This page follows a search among 8 crystals that contain tungsten for a minimum direct gap of 1.244 eV, within 0.030 eV. Each candidate gets its own r2SCAN+rVV10 calculation in VASP. All structures come from a prior relaxation with rev-vdW-DF2. The known mean atomic mass of every candidate appears in the following table.

```
candidate,structure,mean atomic mass (u)
WMoTe4,Pmma,132
ZrWO5,Pmc2_1,51
CrWO6,P2_1/m,41
WMoS4,Pmma,68
WSe3,P4/mbm,105
WMoTe3S,Pmc2_1,116
W2Te3Se,P3m1,138
WMoSe4,Pmma,99
```

The choice of candidates follows earlier results for crystals that contain tungsten, in which those with a higher mean atomic mass mostly show a smaller minimum direct gap. For WSe3, the first candidate, we get 0.695 eV. The value falls short, and ZrWO5 (mean atomic mass 51 u, which is lower) comes next, giving 1.377 eV. Fitting a straight line to the last two results gives about 62 u for the mean atomic mass. The closest candidate left is WMoS4 (68 u), which yields 1.613 eV. Contrary to the rule of thumb, the value for WMoS4 lies further off, so the mean atomic mass is not the whole story. Since the value is too high, we try WMoSe4, which has a higher mean atomic mass (99 u). It gives 1.264 eV. So this crystal is the one we look for, found after four runs.